**Searching among films with (110) faces for a wanted density of states near the Fermi level**

Using PBEsol in Quantum ESPRESSO, we calculate the density of states near the Fermi level of one candidate at a time, looking among 10 films with (110) faces for one that gives 0.687 states/eV per atom within 0.030 states/eV per atom.

Before we start, it helps to look at the mean nearest-neighbour distance of each candidate, which is known from earlier calculations.

| candidate | crystal structure | film | mean nearest-neighbour distance (Å) |
|---|---|---|---|
| Hf2NiRu(110) | P4/mmm | 4.5 Å | 2.538 |
| NbZn2Fe(110) | P4/mmm | 5.8 Å | 2.558 |
| InN(110) | rock salt | 9.8 Å | 2.246 |
| FeCoB(110) | Fmmm | 7.1 Å | 2.023 |
| TiIn(110) | P4/mmm | 8.4 Å | 2.886 |
| ZrN(110) | rock salt | 11.2 Å | 2.208 |
| NiW(110) | P4/mmm | 11.3 Å | 2.552 |
| BeAlB(110) | half-Heusler | 7.0 Å | 2.090 |
| TiSi(110) | rock salt | 8.9 Å | 2.486 |
| ZrAlCu2(110) | Heusler | 8.7 Å | 2.629 |

Earlier results tell us something helpful about films with (110) faces: those with a larger mean nearest-neighbour distance mostly have a higher density of states near the Fermi level. We let this guide the search.

Our first calculation is for NiW(110), with a result of 0.918 states/eV per atom. To bring the value down toward the target, we try TiSi(110), with a smaller mean nearest-neighbour distance of 2.486 Å. The result is 0.691 states/eV per atom. This crystal matches the target closely enough, and the search is complete.